## Finding the pressure that gives CsCl (CsCl type) the wanted density

The goal is a density of 4.53 g/cm³ for CsCl (CsCl type), within 0.05 g/cm³. We vary the pressure and calculate each setting with PBEsol in VASP. The workflow accepts only 0, 1.5, 3, 4.5 and 6 GPa as settings, so the answer has to come from this list.

Starting at 0 GPa, we obtain 4.14 g/cm³. So far the result is too low. We know that pressure raises the density, so the next run uses 3 GPa and gives 4.66 g/cm³. The target lies between the results at 0 GPa and 3 GPa, so we try 1.5 GPa, which lies between them. It gives 4.43 g/cm³. We find no setting that hits 4.53 g/cm³. The results for 1.5 GPa and 3 GPa sit on either side of it, both outside the tolerance. Of the two, 1.5 GPa is closer, with 4.43 g/cm³. A straight line through both results crosses 4.53 g/cm³ near 2.2 GPa.

The following table collects the runs described above in the order in which they were carried out.

| pressure (GPa) | density (g/cm³) |
|---|---|
| 0 | 4.14 |
| 3 | 4.66 |
| 1.5 | 4.43 |